## The volume per atom of Mn2HgIr4Ge (R-3m) as a function of biaxial strain in the (0001) plane: work so far

For Mn2HgIr4Ge (R-3m), the task is to tune the biaxial strain in the (0001) plane until the volume per atom is 15.085 Å³, within 0.050 Å³. Each setting is calculated with PBE in the unnamed code. We can run the calculation at -3, -1.5, 0, +1.5 and +3 %, but not at settings between these values.

A first run at 0 % yields 14.975 Å³.

Our current value was too low. Physics helps here: stretching a crystal usually gives it more volume. That fixes the side of the next setting, +1.5 %, and the run there gave 15.244 Å³. Settings 0 % and +1.5 % sit next to each other and their results enclose the target of 15.085 Å³. Neither is close enough to count. The nearer one is 0 %, which gave 14.975 Å³. Drawing a straight line between the two results, the target would be met at roughly +0.6 %.